The task is to find, among 14 crystals that contain tantalum, a crystal with a minimum direct gap of 1.9 eV, within 0.1 eV. Candidates are calculated one after another with PBE in Quantum ESPRESSO. The mean nearest-neighbour distance of each candidate is known from earlier calculations and is listed in the following table.

| candidate | structure | mean nearest-neighbour distance (Å) |
|---|---|---|
| Ba2TaAlO6 | P4/mmm | 2.1509 |
| TaNO | C2/m | 1.9583 |
| ScTaO4 | I-4m2 | 2.0001 |
| Cs2TaNbO6 | P4/mmm | 2.2397 |
| Ta2O5 | Pmmn | 1.9301 |
| LaTaO4 | Cmmm | 2.0608 |
| TaVSe5 | Pmm2 | 2.3417 |
| Sr2ScTaO6 | Pmm2 | 2.1323 |
| ScTaSn2O6 | P4/mmm | 2.1487 |
| TaPb2AsO6 | Fm-3m | 2.1942 |
| TaNbO5 | Pmn2_1 | 1.8866 |
| Ba2TaBiO6 | C2/m | 2.1809 |
| TaInPb2O6 | P4/mmm | 2.1724 |
| Rb2TaNbO6 | P4/mmm | 2.2010 |

The choice is guided by earlier results for crystals that contain tantalum, which show that those with a larger mean nearest-neighbour distance mostly have a smaller minimum direct gap. Starting with ScTaO4, the minimum direct gap is found to be 3.1 eV. This is too high, so a crystal with a larger mean nearest-neighbour distance is chosen next: Ba2TaBiO6, with a mean nearest-neighbour distance of 2.1809 Å. It gives 2.6 eV. Since the value lies above the target, Cs2TaNbO6 follows, with its larger mean nearest-neighbour distance of 2.2397 Å. It yields 1.4 eV. A straight line through the last two results puts the target at a mean nearest-neighbour distance of about 2.2152 Å. Of the remaining candidates, Rb2TaNbO6 comes nearest (2.2010 Å), and it gives 1.9 eV. This crystal is therefore the one that was sought, and the search ends here.